Using SevenNet with SevenNet-0, we search for the biaxial strain in the (100) plane at which the volume per atom of BaSrHf2O6 (P4/mmm) equals 14.960 Å³ to within 0.030 Å³. Keep in mind that runs are possible at -1, 0, +1 and +2 % and at no other settings.

At −1 %, the first calculation yields 14.303 Å³. We know that stretching a crystal usually gives it more volume. With the current value too low, this points to 0 % as the next setting, and the run there gives 14.511 Å³. If we draw a straight line through the last two results, it meets the target near +2.2 %. We therefore run at +2 %, the closest available setting, and obtain 14.946 Å³. This value is close enough to the target, so the search is finished.